**Screening of crystals that contain molybdenum for maximum zone-centre phonon frequency without LO shift**

The objective is to find, among 10 crystals that contain molybdenum, a crystal whose maximum zone-centre phonon frequency without LO shift is 346.44 cm⁻¹ within 20.00 cm⁻¹. Each candidate is calculated separately with PET-OMAD-S in UPET.

For each candidate, the mean nearest-neighbour distance is already known from previous calculations and is listed below.

| candidate | mean nearest-neighbour distance (Å) |
|---|---|
| Ta2MoN3 (P-6m2) | 2.19 |
| Mo2C (CdI2 type) | 2.10 |
| AlMoN2 (P4/mmm) | 2.08 |
| Ta2MoS8 (Cmmm) | 2.32 |
| VMoSe5 (I4mm) | 2.31 |
| Al2W3Mo3 (R32) | 2.54 |
| WMo3 (P4/mmm) | 2.71 |
| Hf4Mo2CN5 (P-3m1) | 2.18 |
| CrMo2TeO12 (I4mm) | 1.77 |
| TiNbMo2 (Cmmm) | 2.69 |

Among crystals that contain molybdenum, a larger mean nearest-neighbour distance has in earlier results mostly gone with a lower maximum zone-centre phonon frequency without LO shift. The choice of candidates is guided accordingly. The first candidate is TiNbMo2, whose maximum zone-centre phonon frequency without LO shift comes out as 237.64 cm⁻¹. Since the result falls short of the target, the next candidate should have a smaller mean nearest-neighbour distance. This is Ta2MoS8 (2.32 Å), which gives 470.38 cm⁻¹. A straight line through the last two results puts the target at a mean nearest-neighbour distance of about 2.52 Å. Of the remaining candidates, Al2W3Mo3 comes nearest (2.54 Å), and it gives 345.51 cm⁻¹. This is the crystal that was sought, and the search ends.